# Finding the number of layers at which GaInSe2 (P6_3mc) reaches the wanted band gap

At which number of layers does the band gap of GaInSe2 (P6_3mc) come to 0.76 eV, within 0.05 eV? We answer this with optB88-vdW calculations in SIESTA. Structures come from an earlier relaxation with PBE+D3(BJ). Calculations can be run at 1, 2, 3 and 4 layers and at no other settings.

At 4 layers, the first run gives 0.60 eV.

Since the first run, at an extreme setting, came out too low, settings on only one side are left. Next: 3 layers, giving 0.79 eV.

The target, 0.76 eV, is met within tolerance. Search complete.